Target: a Debye temperature of 448.4 K, within 10.0 K, among 14 crystals of space group C2. Each candidate is calculated in turn with PET-OMat-S+D3(BJ) in UPET. The table below lists the mean nearest-neighbour distance of each candidate, taken from earlier calculations.

```
candidate       mean nearest-neighbour distance (Å)
TiWO5                                         1.877
ZnGa4CdSe8                                    2.450
TaNbSb2                                       2.773
TeSe11                                        2.455
Mg2Cd2HgSe5                                   2.589
WSnO5                                         1.927
TaNbN2                                        2.207
AlGa3Ru2                                      2.565
Cd2AsP3                                       2.350
Zn6TeS5                                       2.353
Mg3Zn2CdHg2Te8                                2.705
Al3GaRu2                                      2.564
Mg2Ge2SbAs3                                   2.507
Mg2Ge2Sb3As                                   2.571
```

As earlier results for crystals of space group C2 show, a larger mean nearest-neighbour distance usually means a lower Debye temperature. Candidates are chosen with this in mind.

1. A first calculation for Cd2AsP3 returns 250.3 K.
2. Too low. Moving to a smaller mean nearest-neighbour distance, the next candidate is WSnO5 (1.927 Å), which gives 441.5 K.

Target of 448.4 K met. This crystal is the one the search was after.